Using PET-OMAD-S in UPET 0.3.1, we search for the pressure at which the elastic constant C11 of SiO2 (P4_12_12) lies within 2.0 GPa of 69.8 GPa. We are restricted to the settings 0, 1.5, 3 and 6 GPa, and no other runs can be performed.

Starting at 6 GPa, we find 84.8 GPa.

With the first setting taken from one end of the range, the value it gives is too high, and so the search can only continue in one direction. Moving on to 3 GPa, we obtain 68.8 GPa. This is within the tolerance of the target, so the search ends here.